Which of the 15 crystals that contain cadmium has a formation energy within 0.09 eV/atom of -2.36 eV/atom? I calculated the candidates in turn with PBEsol, using Quantum ESPRESSO.

The mean atomic mass is already known for all candidates:

| candidate | structure | mean atomic mass (u) |
|---|---|---|
| Cd2AgH3O | P4/mmm | 50.2 |
| Zn2In2CdO6 | R3m | 51.7 |
| CdSnSe2 | R-3m | 97.3 |
| Mg3CdS4 | P-6m2 | 39.2 |
| CdSiAsP | I2_12_12_1 | 61.6 |
| Al2CdPd | Heusler | 68.2 |
| Ti4AlCdC2 | P-6m2 | 44.4 |
| CdTiO3 | cubic perovskite | 41.7 |
| Cd2SnO4 | Pbam | 58.2 |
| ZnCd3Te4 | Cm | 114.1 |
| CdPbSe2 | P6_3mc | 119.4 |
| Cd2Hg6Te6SeS | R3m | 144.1 |
| ScAlCdO4 | R3m | 35.5 |
| CdNiHg2Pb2 | R-3m | 164.4 |
| CdAg2 | R-3m | 109.4 |

For crystals that contain cadmium, previous results indicate that the mean atomic mass and the formation energy tend to rise together: where the mean atomic mass is higher, the formation energy is mostly higher as well. This informs the order of candidates.

1. The first candidate is CdSiAsP, with a calculated formation energy of -0.14 eV/atom.
2. That is too high, so the next candidate should have a lower mean atomic mass: ScAlCdO4, at 35.5 u. It gave -2.40 eV/atom.

With this result, the crystal sought has been found, after two runs.